Among 13 films with (100) faces, we look for one whose electron affinity is 2.6 eV, to within 0.1 eV. Each candidate is calculated separately with HSE06@PBE, using GPAW 26.7.0. Before these calculations, the structures were relaxed with a different method, LDA.

From earlier calculations, the band gap of each candidate is already known. The values are listed below.

| candidate | crystal structure | film | band gap (eV) |
|---|---|---|---|
| Ga2InAs3(100) | Imm2 | 8.1 Å | 1.6 |
| SnSiO4(100) | P-42_1m | 4.4 Å | 4.6 |
| HfO2(100) | P4_2/nmc | 14.1 Å | 5.4 |
| Li3AlGa2O6(100) | C2/m | 8.6 Å | 3.9 |
| ZrO2(100) | P4_2/nmc | 8.9 Å | 4.9 |
| Cd2SeS(100) | Pmn2_1 | 4.2 Å | 3.2 |
| GaIn2P3(100) | Imm2 | 6.0 Å | 1.1 |
| Ga3InO6(100) | – | 12 Å, In at the surface | 3.9 |
| NaAg2SbS4(100) | I-42m | 6.1 Å | 2.4 |
| GaAlP2(100) | P-4m2 | 17.3 Å | 1.8 |
| Mg2ZnO3(100) | P2_1/m | 5.1 Å | 2.6 |
| Al3AsP2(100) | Imm2 | 3.9 Å | 3.0 |
| MgGeN2(100) | Pna2_1 | 13.7 Å | 2.8 |

Earlier results for films with (100) faces show that those with a larger band gap mostly have a smaller electron affinity. We use this to guide the choice of candidates.

1. The calculation for GaAlP2(100) comes first and gives 4.2 eV.
2. We are above the target, and a crystal with a larger band gap comes next: Li3AlGa2O6(100), at 3.9 eV. Its result is 2.6 eV.

Since this falls within the tolerance, this crystal is the answer, found after two runs.